### Finding the biaxial strain in the (110) plane that gives MgO (rock salt) the wanted isotopically pure lattice thermal conductivity at 300 K

We want to find the biaxial strain in the (110) plane that brings the isotopically pure lattice thermal conductivity at 300 K of MgO (rock salt) to 55.34 W/(m K), within 1.00 W/(m K). The isotopically pure lattice thermal conductivity at 300 K is calculated with PET-OMat-S, using UPET. Calculations can be run only at the following settings: -1, 0, +1 and +2 %.

The search begins at 0 %. The result is 48.34 W/(m K). The value is too low, and a single run does not indicate the direction. A second run at +2 % therefore follows, and it gives 34.09 W/(m K). Drawing a straight line through the last two results gives about −1.0 % for the target. The closest setting that can be run is −1 %. It gives 55.77 W/(m K). That result is close enough to 55.34 W/(m K), and the search stops.